## Finding the strain along [001] under uniaxial stress that gives TiVO4 (I-4m2) the wanted uniaxial stress

This part looks for the strain along [001] under uniaxial stress that gives TiVO4 (I-4m2) a uniaxial stress of 0.87 GPa, within 0.09 GPa. All runs use PBE in VASP. Calculations are only available at the following settings: -1, -0.5, +0.5 and +1 %.

Our first run is at +0.5 % and gives 0.44 GPa.

With the value too low at this point, the physics helps: more stretching needs more tensile stress. Following that, the next setting is +1 %, which gave 0.87 GPa. That is inside the tolerance for a target of 0.87 GPa, so we stop after two runs.